This part searches for a value of the thickness of a hydrogen-capped film with (111) faces that brings the electron affinity of Si (diamond) to 3.765 eV. Results within 0.020 eV count as a match. The method is rSCAN, and the program is GPAW. We were limited to runs at 6.3, 9.4, 12.6 and 15.7 Å.

At 6.3 Å, the first run gives 3.465 eV.

The first result, taken at the outermost setting, was under the target. The search can only move one way from there, so 12.6 Å followed, giving 3.757 eV. This result is within the tolerance of the target. The search ends here.